The question here is at which biaxial strain in its plane the mean nearest-neighbour distance of MoTe2 (single layer) reaches 2.6926 Å, within 0.0006 Å. We answer it with calculations using LDA in VASP 6.6.1. Keep in mind that runs exist for -1, -0.5, 0, +0.5 and +1 % only.

At -1 %, the first run gives 2.6871 Å. At this point the result is too low. It is known that stretching a crystal usually moves its atoms apart. The search therefore continues with 0 %, and the value becomes 2.6928 Å. This meets the target within the tolerance. In total the search took two runs. Between the runs, the value should pass exactly 2.6926 Å at about -0.035 %, judging by interpolation.